Matching a target lattice parameter a of Mg (hcp) through adjustment of the pressure

This section seeks the pressure for which Mg (hcp) attains a lattice parameter a of 3.1703 Å, allowing a deviation of 0.0020 Å. The lattice parameter a is calculated with MEAM using LAMMPS 22 Jul 2025. Runs were possible at 0, 0.5, 1 and 1.5 GPa only, and the discussion below is confined to these settings.

The search begins at 0 GPa, where the result is 3.2092 Å.

At 1 GPa, the calculation gives 3.1815 Å. This setting was selected because the preceding value was too high and because pressure usually shortens the lattice parameters.

A linear estimate based on the last two runs places the target near 1.40 GPa. The closest setting that can be used is 1.5 GPa, and there the result is 3.1689 Å.

The result agrees with the target of 3.1703 Å to within the tolerance, so no further runs are required.